Calculations with PBE in VASP are used to search 10 films that contain thallium for one with an ionisation energy of 4.8 eV, within 0.1 eV. Only one candidate is calculated at a time. The following values of the mean nearest-neighbour distance are available from earlier calculations.

```
candidate,crystal structure,film,mean nearest-neighbour distance (Å)
TlI(110),rock salt,7.6 Å,3.4880
TlMo3Te3(0001),P6_3/m,9.2 Å,2.7941
CsTl2Cl3(001),–,"11 Å, Tl at the surface",3.2685
TiTl2As2S6(10-10),P-3,5.7 Å,2.4399
TlSe(101),I4/mcm,10.8 Å,2.7863
Tl2Ag2AsCl(100),Pmn2_1,9.2 Å,2.6814
TlCl(001),rock salt,16.3 Å,3.1425
KTlI2(110),P4/mmm,6.1 Å,3.4972
YbTlSeS(11-20),R3m,8.4 Å,2.7377
TlSbTe2(11-20),R-3m,11.2 Å,3.0905
```

The selection is guided by earlier results for films that contain thallium, in which a larger mean nearest-neighbour distance mostly accompanies a higher ionisation energy.

CsTl2Cl3(001) is calculated first. The result is 6.2 eV. Since the result exceeds the target, the next candidate should have a smaller mean nearest-neighbour distance. TiTl2As2S6(10-10) is chosen (2.4399 Å), and 4.9 eV is obtained. Since the target of 4.8 eV is met within the tolerance, this crystal is taken as the answer.